For CoNiPd2Ge4 (Pm), the biaxial strain in the (001) plane giving a volume per atom of 14.743 Å³ within 0.010 Å³ is searched for, using PBE as implemented in GPAW. The settings considered here are restricted to -1.5, -1, -0.5 and 0 %.

The search is begun at 0 %, where 14.951 Å³ is found. It is known that stretching a crystal usually gives it more volume. With the current value too high, the calculation was therefore repeated at -0.5 %, which yielded 14.882 Å³. A linear estimate from the last two runs places the target near -1.51 %. The closest setting available is -1.5 %, and it yields 14.745 Å³. This lies within the tolerance, and the search was concluded after three runs.